# Searching sheets that contain selenium for a target interlayer binding energy

We search 11 sheets that contain selenium for an interlayer binding energy of 0.31 J/m², within 0.01 J/m², calculating one candidate at a time with LDA in VASP 6.6.1. The candidates and their layer spacings, as found in earlier calculations, are these:

```
candidate	form	layer spacing (Å)
Sb2TeSe2	parallel, Se over Se	10.527
MoSe2	parallel, Se over Se	7.122
PtSe2	turned 180°, Se over a deeper Se	5.235
Bi2Te2Se	parallel, Te over Se	10.913
NbSeS	parallel, Se over S	6.543
WSeS	turned 180°, S over a hollow	6.381
NbSe2	parallel, Se over Se	6.717
PbSe	parallel, Pb over a hollow	3.962
ZrSeS	parallel, Se over Zr	6.010
GaSe	turned 180°, Se over Se	8.546
WSe2	turned 180°, Se over a hollow	6.575
```

Previous work on sheets that contain selenium shows that their layer spacings and interlayer binding energies mostly move in opposite directions, which guides the selection.

For PtSe2, calculated first, the result is 0.27 J/m².

To raise the result, we choose PbSe, whose layer spacing of 3.962 Å is smaller. The calculation gives 0.31 J/m².

With a value this close to the target of 0.31 J/m², this crystal is the answer, found after two runs.